The volume per atom of Mg5ZnTe6 (P-31m) is to be brought to 25.67 Å³, within 0.03 Å³, by choosing the strain along [0001] under uniaxial stress. The calculations use UPET with PET-MAD-S 1.6. Calculations can be done at -2, -1, 0, +1 and +2 % and at no other setting.

A first calculation at 0 % yields 25.97 Å³. It is known that stretching a crystal usually gives it more volume. With the current value too high, the search continues at -1 %, which yields 25.82 Å³.

By a linear estimate from the last two runs, the target lies at about -2.0 %. The next run is at -2 %, the nearest available setting, and gives 25.67 Å³. With this value the target of 25.67 Å³ is met, and no further run is needed.